This workflow looks for the thickness of a film with (111) faces that brings the minimum direct gap of SrF2 (fluorite) to 6.545 eV, allowing a deviation of 0.005 eV, and answers the question with PBEsol calculations in VASP. No runs can be made between the listed settings, which are 6.7, 10, 13.3 and 16.6 Å.

A first calculation at 6.7 Å yields 6.496 eV. With the starting setting at the edge of what is available and its result below the target, the search can only proceed in one direction. It moves to 10 Å, where the calculation returns 6.544 eV. Since the result falls inside the tolerance, the search is complete after two runs.